For BPO4 (I-4), we seek the biaxial strain in the (100) plane at which the minimum direct gap comes to 9.451 eV within 0.030 eV, using HSE06@PBE calculations in GPAW. Structural relaxation preceded these calculations and used r2SCAN. Calculations are available only at 0, +1, +2 and +3 %, so the answer must be chosen from these settings.

Starting at +3 % gives 9.289 eV.

The value from the first run, made at a limiting setting, falls below the target. The search therefore continues on the only side left, where +1 % gives 9.626 eV.

From a linear estimate based on the last two runs, the target should lie near +2.0 %. The run at +2 %, the nearest available setting, gives 9.458 eV.

The target of 9.451 eV is thereby reached within the tolerance, after three runs in total.